# Tuning the mean nearest-neighbour distance of AlNi (CsCl type) by means of the thickness of a film with (110) faces

At what thickness of a film with (110) faces does the mean nearest-neighbour distance of AlNi (CsCl type) reach 2.447 Å, to within 0.001 Å? This is answered with a series of SevenNet-0 calculations in SevenNet 0.13.0. The workflow supports runs at the following settings only: 6.1, 10.1, 14.2 and 18.2 Å.

The search begins with a run at 14.2 Å. The result is 2.462 Å. Too high. A single run cannot indicate the direction of change, so we try 18.2 Å next, which gives 2.470 Å. Since the result moved away from the target, 6.1 Å, on the opposite side, is tried next and gives 2.448 Å. The result is close enough to 2.447 Å, and the search stops here after three runs.